This record follows a search for the biaxial strain in the (100) plane that brings the volume per atom of Al2SiO5 (Pnma) to 10.541 Å³, within 0.010 Å³. All runs used PBEsol in VASP 6.6.1. Results can be looked up for the settings -0.8, 0, +0.8 and +1.6 %, but not for any intermediate setting.

A first calculation at 0 % yields 10.465 Å³. Given that the value is too low and that stretching a crystal usually gives it more volume, the appropriate next setting is +0.8 %. It yields 10.545 Å³.

This meets the target within the tolerance. In total the search took two runs. An interpolation between the runs suggests that exactly 10.541 Å³ corresponds to about +0.760 %.